It is to be found which of 10 crystals of space group Fm-3m reaches a minimum direct gap of 2.96 eV to within 0.20 eV. For this, PBE0@PBE calculations in GPAW are run on one candidate at a time. Before the values were calculated, the structures were relaxed with r2SCAN.

The mean atomic mass of each candidate is already known and is listed below.

\begin{tabular}{lr}
\hline
candidate & mean atomic mass (u) \\
\hline
K2SnBr6 & 75.1 \\
KInAg2F6 & 48.4 \\
K2TeBr6 & 76.1 \\
Cs2RbBiCl6 & 77.3 \\
Li3Sb & 35.6 \\
Rb2TeI6 & 117.8 \\
Cs2YAgCl6 & 67.5 \\
Cs2SiF6 & 45.3 \\
Sr2ZrSnO6 & 48.1 \\
Cs2InAgCl6 & 70.1 \\
\hline
\end{tabular}

In choosing candidates, use is made of earlier results for crystals of space group Fm-3m, in which a smaller minimum direct gap was mostly found where the mean atomic mass was higher. A first calculation was made for Li3Sb, giving 3.66 eV. Since the result was too high, Cs2SiF6 was chosen next for its higher mean atomic mass of 45.3 u. A value of 10.16 eV was obtained. The result for Cs2SiF6 moved away from the target, against the rule of thumb, so the mean atomic mass is evidently not all that counts. The search was continued. Since the result was too high, Rb2TeI6 was chosen next for its higher mean atomic mass of 117.8 u. A value of 2.87 eV was obtained. The target of 2.96 eV is met by this crystal, so the search is ended here.